Task: among 8 crystals of space group P6_322, find one whose Young's modulus is 85 GPa, within 9 GPa. The Young's modulus comes from PBEsol calculations in VASP 6.6.1, done one at a time. For each candidate, the volume per atom is already known from previous calculations. The table lists these values.

```
candidate	volume per atom (Å³)
MgNi2Te3	20.138
Ti3N	13.463
Hf3CN2	11.644
LiTaO3	9.787
Al5Mo	15.166
TaAl5	15.991
Cu5W	12.211
Al5W	15.155
```

Among crystals of space group P6_322, a larger volume per atom mostly goes with a lower Young's modulus, according to earlier results. The search uses this as a guide.

1. The first candidate is Al5Mo. Its Young's modulus comes out as 238 GPa.
2. Too high. The search moves to a larger volume per atom and takes MgNi2Te3 (20.138 Å³). Its result is 65 GPa.
3. The value lies below the target, so the next candidate needs a smaller volume per atom. TaAl5, with 15.991 Å³, gives 170 GPa.

No match was found. Judging by the results so far and the rule behind the search, the volume per atom of the wanted crystal should lie between 15.991 Å³ and 20.138 Å³. No candidate left to try has a volume per atom in that interval. The closest was MgNi2Te3, at 65 GPa.